Which of 16 films that contain iron has a net spin moment per atom of 0.96 μB, within 0.07 μB? To find out, the net spin moment per atom is calculated for one candidate at a time with PBEsol in Quantum ESPRESSO. Before the search begins, it helps to recall the density of states near the Fermi level of each candidate, which earlier calculations have already provided. These values are given in the following table.

```
candidate,crystal structure,film,DOS within 0.2 eV of the Fermi level (states/eV per atom)
MnFeNi3(100),–,"7 Å, Mn at the surface",0.9
Fe3Ni(111),Cu3Au type,10.0 Å,1.2
NaFe2Sb2(100),I4/mmm,6.9 Å,0.7
MnFe2Ni2(110),–,"8 Å, Mn at the surface",1.0
Be2Fe(10-10),P6_3/mmc,3.6 Å,0.5
MnFe2Co2(001),C2/m,4.4 Å,1.2
Mn2FeSn(100),Ama2,4.2 Å,1.0
Fe3RuSi4(001),–,"9 Å, Ru at the surface",0.9
LiFeO2(11-20),R-3m,5.6 Å,0.4
AlFe2Co(110),–,"8 Å, Al at the surface",0.9
Na2CdFeAs2(001),P-4m2,14.4 Å,0.7
FeCo3(111),Cu3Au type,8.0 Å,1.0
FeCo6(11-20),R-3m,3.7 Å,1.3
MnFe3NiPt(110),P4mm,3.6 Å,1.1
FePt(110),–,"8 Å, Fe at the surface",1.1
FeO(101),P4_2/mmc,7.3 Å,0.8
```

In earlier results for films that contain iron, a higher density of states near the Fermi level has mostly been accompanied by a larger net spin moment per atom. We use this trend to decide which of the candidates to examine.

For the first candidate, MnFe2Ni2(110), the net spin moment per atom is found to be 2.09 μB.

Because the last value is too high, the next candidate should have a lower density of states near the Fermi level. NaFe2Sb2(100), at 0.7 states/eV per atom, is chosen and yields 0.93 μB.

This crystal is therefore the one the search was looking for.